The question is which uniaxial strain along x brings the energy above the undeformed crystal of SiO2 (rutile) to 5.7 meV/atom, within 0.3 meV/atom. Runs with PBEsol in the unnamed code are used to find it. The calculations are available only at the following settings: +0.6, +1.2, +1.8 and +2.4 %.

The first run, at +1.8 %, gives 3.2 meV/atom.

The last result was too low. The correction follows from the fact that the energy rises as the crystal is deformed further. The next run was made at +2.4 %. This gave 5.6 meV/atom. The result meets the target of 5.7 meV/atom within the tolerance. No further run is needed, and the search ends after two runs.